### A numerical search through crystals of space group P3m1 that contain selenium for a wanted formation energy

Using GPAW with PBEsol+D3(BJ), I determine which of 15 crystals of space group P3m1 that contain selenium has a formation energy of -0.2996 eV/atom, to within 0.0200 eV/atom, by calculating one candidate after another. The table below lists the mean nearest-neighbour distance of each candidate, taken from earlier calculations.

```
candidate    mean nearest-neighbour distance (Å)
Ga4TeSeS2                                  2.421
Ga8Te2Se3S3                                2.435
ZnCdHgSe3                                  2.515
Cd3SnTeSe3                                 2.671
Al4TeSe2S                                  2.456
MgCdSe2                                    2.561
Zn2SeS                                     2.333
ZnCd3TeSe3                                 2.557
BeCd3TeSe3                                 2.477
BeCdSeS                                    2.261
Ga4Te2SeS                                  2.471
Zn3SeS2                                    2.317
Zn4TeSe2S                                  2.394
Ga4TeSe2S                                  2.445
Cd3HgTeSe3                                 2.633
```

For crystals of space group P3m1 that contain selenium, earlier results show the mean nearest-neighbour distance and the formation energy mostly rising together: a larger mean nearest-neighbour distance, a higher formation energy. I choose the candidates with this in mind.

I start with Zn2SeS. Its formation energy comes out as -0.7281 eV/atom. The last value is too low. I continue with Cd3HgTeSe3, whose mean nearest-neighbour distance of 2.633 Å is larger, and get -0.3532 eV/atom. Too low. The next candidate has a larger mean nearest-neighbour distance: Cd3SnTeSe3 (2.671 Å). The result is -0.3111 eV/atom. This is the crystal sought. The search is complete.